Pressure needed for a chosen lattice parameter c in TaNb3S8 (Imm2)

I look for the pressure that gives TaNb3S8 (Imm2) a lattice parameter c of 5.7468 Å, within 0.0040 Å. Method: r2SCAN+D3(BJ), run in VASP 6.6.1. Runs are possible at 0, 1.5, 3 and 4.5 GPa only.

I start at 0 GPa. It gives 5.7702 Å. So far the result is too high. I know that pressure usually shortens the lattice parameters. That points to 1.5 GPa, and there I got 5.7443 Å. That is within the tolerance, so I stop here. Between the runs, the exact target of 5.7468 Å would lie at about 1.36 GPa.